For MgSc (CsCl type), the question is at which strain along [110] under uniaxial stress the volume per atom reaches 23.34 Å³, within 0.02 Å³. Calculations with PET-MAD-S 1.6 in UPET 0.3.1 answer it one run at a time. Only the following settings can be computed: -1.6, -0.8, 0, +0.8 and +1.6 %.

The first run, at +1.6 %, gives 23.56 Å³.
It is known that stretching a crystal usually gives it more volume. Because the result obtained so far is too high, the next run uses 0 %, and it yields 23.35 Å³.
This is close enough to the target of 23.34 Å³, so the search stops after two runs.